We wish to determine the biaxial strain in the (100) plane that brings the strain normal to the plane of TiCrMo2B4 (Amm2) to -0.8 %, to within 0.1 %. The calculations are made in UPET 0.3.1 with PET-OMat-S. The calculations can be carried out only at the following settings: -2, -1, +1 and +2 %.

At -1 %, the calculated value is 0.6 %. The value so far is too high. We know that a crystal that is stretched in a plane usually gets thinner across it, so the next setting to try is +2 %. It gives -1.0 %. The runs at -1 % and +2 % lie on either side of the target. We therefore choose +1 %, which lies between them, and obtain -0.5 %. No available setting gives a result within the tolerance. The neighbouring settings +1 % and +2 % give results on either side of the target of -0.8 %, yet both miss it. Of these, +2 % comes closest, with -1.0 %. Interpolating linearly between them, we would expect the target at about +1.6 %.